Screening crystals that contain aluminium by elastic constant C12

We search 9 crystals that contain aluminium for an elastic constant C12 of 142.86 GPa, allowing 5.00 GPa. One candidate at a time is calculated with MACE-MPA-0+D3(BJ) in MACE.

The mean nearest-neighbour distance of every candidate is already known from earlier calculations. The table lists these values.

| candidate | structure | mean nearest-neighbour distance (Å) |
|---|---|---|
| Al3Ga5Se8 | P3m1 | 2.449 |
| YAlO3 | R-3 | 1.972 |
| Al8Te2Se3S3 | P3m1 | 2.449 |
| AlGaB2N4 | P-6m2 | 1.661 |
| Al6GaSb7 | R3m | 2.657 |
| Al2AsCNO | R-3m | 1.964 |
| Al2CdSiO6 | P-3m1 | 1.844 |
| AlAgPt3O8 | R3m | 2.023 |
| ScAlSe3 | P3m1 | 2.468 |

Earlier results for crystals that contain aluminium show that those with a larger mean nearest-neighbour distance mostly have a lower elastic constant C12. This guides the choice of the next candidate.

The first candidate is ScAlSe3, with an elastic constant C12 of 29.53 GPa. The result is too low. With a smaller mean nearest-neighbour distance of 2.023 Å, AlAgPt3O8 is next and gives 129.86 GPa. The linear estimate from the last two results places the target near a mean nearest-neighbour distance of 1.965 Å. The closest candidate left is Al2AsCNO (1.964 Å), which yields 144.22 GPa. Its value matches the target of 142.86 GPa within the tolerance, so this is the crystal we were looking for.